## Which of the films that contain sodium has the ionisation energy we want?

Which of these 12 films that contain sodium has an ionisation energy of 6.1 eV, within 0.2 eV? We calculate the ionisation energy for one candidate at a time, using LDA in Quantum ESPRESSO.

Earlier calculations give us the band gap of every candidate, listed here:

| candidate | crystal structure | film | band gap (eV) |
|---|---|---|---|
| NaCNO(11-20) | R3m | 5.2 Å | 4.4 |
| NaF(001) | rock salt | 4.5 Å | 5.8 |
| KNaH2(110) | – | 10 Å, K at the surface | 2.5 |
| NaAlSeS(11-20) | R3m | 16.2 Å | 1.8 |
| Na2YScF8(11-20) | – | 8 Å, Sc at the surface | 6.4 |
| Na2SO4(010) | Fddd | 11.9 Å | 4.6 |
| NaYAsBr(11-20) | R3m | 16.5 Å | 1.5 |
| RbKNa2H4(110) | – | 10 Å, Rb at the surface | 2.3 |
| Na2YTlF8(11-20) | – | 8 Å, Tl at the surface | 3.5 |
| NaNbO3(11-20) | R3c | 5.4 Å | 3.4 |
| KNa2TlH4(110) | – | 10 Å, Tl at the surface | 1.4 |
| NaYF4(11-20) | – | 8 Å, Y at the surface | 6.1 |

We can use a trend seen in earlier results for films that contain sodium. Those with a larger band gap mostly have a higher ionisation energy, which tells us where to look. The first candidate is Na2YTlF8(11-20), which gives 8.1 eV. To bring the value down, we go to a crystal with a smaller band gap: NaYAsBr(11-20), at 1.5 eV. This gives 4.4 eV. To bring the value up, we go to a crystal with a larger band gap: NaNbO3(11-20), at 3.4 eV. This gives 5.9 eV. We have found our crystal, so the search is finished.